Which pressure gives Cd2TeS (R3m) the volume per atom we want?

The task is to find the pressure at which Cd2TeS (R3m) has a volume per atom of 29.7 Å³, within 0.1 Å³, using optB88-vdW calculations in VASP 6.6.1. Not every setting is open to calculation. Runs can be carried out at 0, 0.5, 1 and 1.5 GPa only.

The first run, at 0 GPa, gives 30.6 Å³. The result so far is too high, and physics points the way: pressure lowers the volume per atom. Moving accordingly to 0.5 GPa gives 30.3 Å³. By a linear estimate from the last two runs, the target lies near 1.50 GPa. The run at 1.5 GPa, the nearest setting available, gives 29.7 Å³. With that, the target of 29.7 Å³ is met within the tolerance after three runs.